Target: a minimum direct gap of 1.750 eV for GeS (Pnma), within 0.004 eV. The setting varied is strain along [001] under uniaxial stress, and each run is carried out with HSE06@PBE in GPAW 26.7.0. Before these calculations, all structures had been relaxed with rev-vdW-DF2. The workflow supports runs at the following settings only: -2, -1, 0, +1 and +2 %.

Starting at 0 % gives a value of 1.767 eV.

The result exceeds the target. To establish the direction, a further run is made at +2 %, returning 1.822 eV.

A linear estimate from the last two results puts the target at roughly -0.6 %, so the next run is at -1 %. It gives 1.752 eV.

This lies within the tolerance, so the search ends.

The following table records each of the runs in turn, from first to last.

```json
[
  {"strain (%)": 0, "minimum direct gap (eV)": 1.767},
  {"strain (%)": 2, "minimum direct gap (eV)": 1.822},
  {"strain (%)": -1, "minimum direct gap (eV)": 1.752}
]
```